The aim was a Fermi velocity of 3.147 ×10⁵ m/s for MnFe2 (Fmmm), within 0.020 ×10⁵ m/s, by varying the biaxial strain in the (001) plane. Calculations used PBEsol in VASP. Only -0.8, 0, +0.8 and +1.6 % are available as settings for the runs.

A first calculation at 0 % yields 3.106 ×10⁵ m/s.

Too low. The next run, at +1.6 %, shows which way to go: it gives 2.947 ×10⁵ m/s.

The step was in the wrong direction. A run at −0.8 %, on the other side, gives 3.181 ×10⁵ m/s.

Neither −0.8 % nor 0 % gives a result within the tolerance, although the two settings are neighbours and the target of 3.147 ×10⁵ m/s lies between their results. The best result is 3.181 ×10⁵ m/s, for −0.8 %. A straight line through both results reaches the target at roughly −0.44 %.